### Finding a target elastic constant C44 among crystals with the cubic perovskite structure

We search among 14 crystals with the cubic perovskite structure for one whose elastic constant C44 equals 62 GPa to within 5 GPa. Each candidate is calculated in turn, using PBEsol in VASP. Before the search begins, it helps to recall the mean nearest-neighbour distance of each candidate, which earlier calculations have already provided. These values are given in the following table.

```
candidate  mean nearest-neighbour distance (Å)
SrGeO3                                   2.061
ZrGeO3                                   2.215
LiNbO3                                   2.124
LaAlSe3                                  2.642
RbCdF3                                   2.394
YGaO3                                    2.053
SrSiO3                                   1.980
SrSnO3                                   2.200
CaCuH3                                   1.931
SrPbO3                                   2.292
MoPbO3                                   2.152
SrHfSe3                                  2.786
YVO3                                     2.041
KCoF3                                    2.181
```

For crystals with the cubic perovskite structure, earlier results suggest that the mean nearest-neighbour distance and the elastic constant C44 tend to move in opposite directions: a larger mean nearest-neighbour distance mostly comes with a lower elastic constant C44. This guides the choice of candidates.

Taking SrHfSe3 first, we obtain 23 GPa.

The result falls short of the target. We therefore choose LaAlSe3, with its smaller mean nearest-neighbour distance of 2.642 Å, and the calculation gives 36 GPa.

From the last two points, a straight line reaches the target at a mean nearest-neighbour distance of about 2.354 Å. We therefore calculate RbCdF3, whose mean nearest-neighbour distance of 2.394 Å is closest, and obtain 16 GPa.

With RbCdF3, the value moved away from the target rather than toward it. This shows that the mean nearest-neighbour distance is not the only factor, and the search goes on. Since the value lies below the target, we turn to a crystal with a smaller mean nearest-neighbour distance, namely KCoF3 with 2.181 Å, and obtain 31 GPa.

That result is too low, so a crystal with a smaller mean nearest-neighbour distance comes next: YGaO3, whose mean nearest-neighbour distance is 2.053 Å. It gives 99 GPa.

Drawing a straight line through the two latest results, we expect the target near a mean nearest-neighbour distance of 2.123 Å. The closest remaining candidate is LiNbO3 (2.124 Å), which yields 65 GPa.

The target is met by LiNbO3, at 65 GPa. This took six runs.